The task is to find the strain along [0001] under uniaxial stress that brings the band gap of SiC (wurtzite) to 2.332 eV, within 0.006 eV. Each run is a calculation with PBE in GPAW 26.7.0. Only the settings -1, -0.5, 0, +0.5 and +1 % are available for the calculations.

Start with a run at −1 %. This gives 2.422 eV.

The first setting lies at the end of the range. Its value is too high. So the search continues on the one side that is left, with 0 %. This gives 2.362 eV.

We draw a straight line through the last two results. It meets the target near +0.50 %. We run at +0.5 %, the closest setting, and get 2.328 eV.

This lies within the tolerance, so we are done.